# Search for a target formation energy among crystals that contain palladium

Which of 13 crystals that contain palladium has a formation energy of -0.98 eV/atom, within 0.01 eV/atom? The formation energy is calculated for one candidate at a time with rev-vdW-DF2 in Quantum ESPRESSO. The mean atomic mass of each candidate is already known:

```json
[
  {"candidate": "PdPtTe4 (P2/m)", "mean atomic mass (u)": 135.3},
  {"candidate": "PdBrCl (R-3m)", "mean atomic mass (u)": 73.9},
  {"candidate": "Pd2TeSe3 (Pc)", "mean atomic mass (u)": 96.2},
  {"candidate": "PdPtSe2 (R3m)", "mean atomic mass (u)": 114.9},
  {"candidate": "PdPt3S8 (R-3m)", "mean atomic mass (u)": 79.0},
  {"candidate": "PdBrCl (R3m)", "mean atomic mass (u)": 73.9},
  {"candidate": "PdBrCl (P3m1)", "mean atomic mass (u)": 73.9},
  {"candidate": "PdTe2 (CdI2 type)", "mean atomic mass (u)": 120.5},
  {"candidate": "PdPtSe4 (P2_1/c)", "mean atomic mass (u)": 102.9},
  {"candidate": "Pd2Se3S (Pc)", "mean atomic mass (u)": 80.3},
  {"candidate": "Ta2PdS6 (C2/m)", "mean atomic mass (u)": 73.4},
  {"candidate": "Pd2Se3S (P2_1)", "mean atomic mass (u)": 80.3},
  {"candidate": "PdBrCl (P2/c)", "mean atomic mass (u)": 73.9}
]
```

In earlier results for crystals that contain palladium, those with a higher mean atomic mass mostly showed a higher formation energy. Candidates are chosen with this in mind.

Calculation begins with PdPt3S8, whose formation energy is -0.42 eV/atom.

To lower the result, Ta2PdS6, with a lower mean atomic mass of 73.4 u, is calculated next: -0.98 eV/atom.

It is thus the crystal sought, found after two runs.